**Finding the right biaxial strain in the (11-20) plane for a chosen strain normal to the plane in AlB3N4 (P3m1)**

At which biaxial strain in the (11-20) plane does the strain normal to the plane of AlB3N4 (P3m1) reach 1.011 %, give or take 0.090 %? Calculations with GFN1-xTB in tblite can answer that. Only -2, -1, +1 and +2 % are available as settings for the runs.

We start at -1 % and get 0.466 %. With the current value too low, we can use a simple physical fact. A crystal that is stretched in a plane usually gets thinner across it. Following this, the search moves to -2 % and obtains 0.981 %. That is within the tolerance, so the search ends here after two runs.